Among 13 crystals that contain zirconium, the search looks for one whose mean nearest-neighbour distance comes to 2.02 Å, give or take 0.02 Å, calculating candidates one by one with PBEsol in the unnamed code. The following table gives the known mean atomic mass for every candidate.

```
candidate           mean atomic mass (u)
Zr4CN2 (I-4m2)                      57.8
Sr2ZrTiO6 (Fm-3m)                   41.0
Ba3Zr2TiO9 (P-3m1)                  52.4
Zr3HfSi8 (P-1)                      56.4
BaSrZrTiO6 (Pmmm)                   46.0
Zr2VN3 (I4/mmm)                     45.9
NaZr2BiO6 (R3)                      51.0
ZrHfTi2N4 (P4/mmm)                  52.7
Zr3HfCu2 (Cm)                       96.5
Zr2Ga6C (Fm-3m)                     68.1
ZrHf2VN4 (P3m1)                     69.4
Zr2HfTiO8 (P2/m)                    44.7
Zr6ZnSb2 (P-62m)                    95.1
```

Earlier results for crystals that contain zirconium offer a useful guide: among them, a higher mean atomic mass mostly goes with a larger mean nearest-neighbour distance. That pattern shapes the choice of which candidate to try.

1. The calculation begins with Zr3HfSi8 and returns 2.56 Å.
2. Being too high, the result points towards a lower mean atomic mass, so Zr2HfTiO8 is tried next. Its mean atomic mass is 44.7 u, and it yields 2.03 Å.

This is within the tolerance of the target value, so this crystal is the answer.